Target: a density of 9.49 g/cm³ for NiPtSi2 (Pm), within 0.01 g/cm³. Parameter: biaxial strain in the (001) plane. Method: SevenNet-l3i5 in SevenNet. Permitted settings for the runs: -1.6, -0.8, 0, +0.8 and +1.6 %.

The search starts at 0 %, with a result of 9.40 g/cm³. Given that the present value is too low and that stretching a crystal usually lowers its density, the appropriate next setting is -1.6 %. It gives 9.50 g/cm³. The result is within the tolerance, so no further runs are needed. Total: two runs.